**Choice of biaxial strain in the (110) plane for a target volume per atom of Rb4VS4 (P-43m)**

Target: a volume per atom of 32.9 Å³ for Rb4VS4 (P-43m), within 0.1 Å³. The biaxial strain in the (110) plane is varied, and each run is calculated with MACE-MPA-0 in MACE. Only the settings -2, -1, 0, +1 and +2 % are accessible to the calculations.

At 0 %, the first run yields 32.5 Å³. The value so far is too low. Since stretching a crystal usually gives it more volume, the next setting is +2 %, which gives 33.4 Å³. Fitting a straight line to the last two runs puts the target near +0.9 %. At +1 %, the nearest available setting, the result is 32.9 Å³. This lies within the tolerance, and the search is complete.